Using PBE in VASP, I look for the share of Hf replaced by Zr at which the formation energy of HfO2 (P2_1/c) equals −3.490 eV/atom, within 0.006 eV/atom. You can choose among 0, 25, 50, 75 and 100 %, since these are the settings at which runs can be done.

Starting at 50 %, I obtain −3.514 eV/atom. Since the result is too low and one run shows no direction, I add a run at 75 %. It gives −3.486 eV/atom.

That is within the tolerance, which ends the search. Between the runs, an interpolation puts the exact value of −3.490 eV/atom at about 71.4 %.